# A target in-plane stress for Si3Ge (Pmn2_1) and the biaxial strain in the (001) plane that yields it

The task is to find the biaxial strain in the (001) plane at which Si3Ge (Pmn2_1) has an in-plane stress of 1.713 GPa. A deviation of 0.200 GPa is allowed. Each run uses MACE-MPA-0 in MACE 0.3.16. Only a fixed set of settings is available. These are -1.5, -0.75, +0.75 and +1.5 %.

We start at −1.5 %. The result is −1.875 GPa.

The last result was too low. The next step follows from the fact that more stretching needs more tensile stress. We therefore try −0.75 %. The run gives −0.926 GPa.

By a straight line through the last two points, the target lies at about +1.34 %. We run at +1.5 %, the nearest setting. This gives 1.811 GPa.

The result agrees with 1.713 GPa within the tolerance. The search ends after three runs.